We look for a volume per atom of 29.2 Å³, within 0.8 Å³, among 16 crystals of three elements. Each candidate is calculated in turn with PBE in the unnamed plane-wave code. The table below gives the known mean atomic mass of each candidate.

\begin{tabular}{lrr}
\hline
candidate & structure & mean atomic mass (u) \\
\hline
Be3CdS4 & P-4m2 & 33.5 \\
Ti4NO3 & P-6m2 & 31.7 \\
Zr2BeS4 & Pm & 45.7 \\
LiGe6As8 & Fm-3m & 69.5 \\
Be3TeSe2 & Cmc2\_1 & 52.1 \\
Ca4AlO & F-43m & 33.9 \\
CsV3Ag & Pm-3m & 78.7 \\
GeSn5Se6 & P4/mmm & 95.0 \\
InAgF2 & P-3m1 & 65.2 \\
MgCd3Se4 & P4/mmm & 84.7 \\
Mg2ZnS3 & I-4m2 & 35.0 \\
Pd3PtB2 & Pm & 89.3 \\
Al3NiPd2 & P-3m1 & 58.7 \\
Al3InN4 & P-4m2 & 31.5 \\
Cs2CdSi & P4/mmm & 101.6 \\
Sn2TeO2 & Cmmm & 79.4 \\
\hline
\end{tabular}

To choose among the candidates, we use what earlier results show for crystals of three elements: a higher mean atomic mass mostly comes with a larger volume per atom.

1. For Be3CdS4, the first candidate, the result is 17.0 Å³.
2. The value falls short, so the next choice is LiGe6As8, with a higher mean atomic mass of 69.5 u. It comes out at 28.5 Å³.

The result is within the tolerance. This is the crystal we were searching for.